Which of these 15 sheets that contain bromine has a minimum direct gap of 4.4 eV, give or take 0.1 eV? We go through them one by one, computing the minimum direct gap with PBE in VASP.

To start with, this is the mean nearest-neighbour distance of each candidate from earlier calculations:

\begin{tabular}{lr}
\hline
candidate & mean nearest-neighbour distance (Å) \\
\hline
Cd2Br3Cl & 2.763 \\
GeBrN & 2.183 \\
Co2Br3Cl3 & 2.314 \\
MgCdBr4 & 2.731 \\
Bi2I3Br3 & 2.973 \\
HgSnBr6 & 2.688 \\
S3Br & 2.070 \\
ZnGeBr6 & 2.540 \\
LiAlBr4 & 2.538 \\
BiBr3 & 2.903 \\
ZnSnBr6 & 2.653 \\
SnBrN & 2.358 \\
Mg4I5Br3 & 2.808 \\
Zn2Br3Cl & 2.579 \\
KBr & 3.293 \\
\hline
\end{tabular}

What guides the choice is a trend in earlier results for sheets that contain bromine: where the mean nearest-neighbour distance is larger, the minimum direct gap is mostly larger too. Our first pick is GeBrN. It comes out at 1.5 eV. We're below the target, so we pick Bi2I3Br3, whose mean nearest-neighbour distance of 2.973 Å is larger. That gives 2.8 eV. The value is too low. The next choice is therefore KBr, which has a larger mean nearest-neighbour distance of 3.293 Å, and its result is 4.4 eV. That settles it: this crystal is the one we were looking for.